# Finding the strain along [010] under uniaxial stress that gives Mg2SiGeN4 (Pc) the wanted volume per atom

The goal is a volume per atom of 11.413 Å³ for Mg2SiGeN4 (Pc), within 0.008 Å³. We change the strain along [010] under uniaxial stress and calculate the volume per atom with PET-OMat-S, using UPET. Only the settings -1.5, -0.75, 0, +0.75 and +1.5 % can be used for the runs.

We start at -1.5 %. The result is 11.372 Å³. The value so far is too low. Since stretching a crystal usually gives it more volume, we move to -0.75 %. It gives 11.414 Å³. This is close enough to 11.413 Å³. We stop after two runs. By interpolation between the runs, the value 11.413 Å³ lies at about -0.768 %.